Pressure needed for a given mean nearest-neighbour distance in PtSnS4 (P2/m)

Calculations with PBE+D3(BJ), run in VASP, were used to find the pressure that brings the mean nearest-neighbour distance of PtSnS4 (P2/m) to 2.4236 Å, allowing a deviation of 0.0007 Å. For this question the available runs cover 0, 1, 2 and 4 GPa only.

Starting at 0 GPa, the calculation gives 2.4276 Å. So far the result is too high. It is known that pressure usually brings the atoms closer together, so 2 GPa is the natural next step, and it gives 2.4207 Å. A straight line through the last two runs reaches the target at about 1.2 GPa. The nearest available setting is 1 GPa, which gives 2.4240 Å. This meets the target of 2.4236 Å within the tolerance, and the search is complete.